**Screening crystals of space group P6_3/mmc by their maximum zone-centre phonon frequency without LO shift**

Here we search 8 crystals of space group P6_3/mmc for one whose maximum zone-centre phonon frequency without LO shift comes to 199.01 cm⁻¹ within 10.00 cm⁻¹. Calculations with PET-OMat-S+D3(BJ) in UPET are run for one candidate at a time. We begin with what earlier calculations tell us: the bulk modulus of every candidate, shown in the table below.

\begin{tabular}{lr}
\hline
candidate & bulk modulus (GPa) \\
\hline
MoSe2 & 54 \\
InS & 31 \\
InTe & 25 \\
CaReH9 & 42 \\
CsHgSb & 21 \\
NaBeBi & 35 \\
InSe & 28 \\
WS2 & 61 \\
\hline
\end{tabular}

A useful guide here comes from earlier results for crystals of space group P6_3/mmc. In these, a higher bulk modulus is mostly found together with a higher maximum zone-centre phonon frequency without LO shift, and we chose candidates accordingly. First we calculate CsHgSb, which gives 125.43 cm⁻¹. That is too low. The next candidate should have a higher bulk modulus, so we choose InTe, with 25 GPa, and obtain 201.57 cm⁻¹. So this is the crystal that was sought, and the search ends at this point.